This section finds the share of Na replaced by Li giving NaYS2 (R-3m) a volume per atom of 22.09 Å³, within 0.10 Å³, using PET-OMAD-S calculations in UPET. No runs are provided outside the set 0, 33.3, 66.7 and 100 %.

Run 1: 33.3 %, result 21.40 Å³. The result is too low. A second point at 66.7 % is needed to establish the direction. It gives 20.50 Å³. Fitting a straight line to the last two results puts the target near 8 %. The run at 0 %, the closest available setting, gives 22.09 Å³. This value meets the target within the tolerance, and the search is finished after three runs.

The following table lists every run described above, in order of execution.

```
share replaced (%)  volume per atom (Å³)
33.3                               21.40
66.7                               20.50
0                                  22.09
```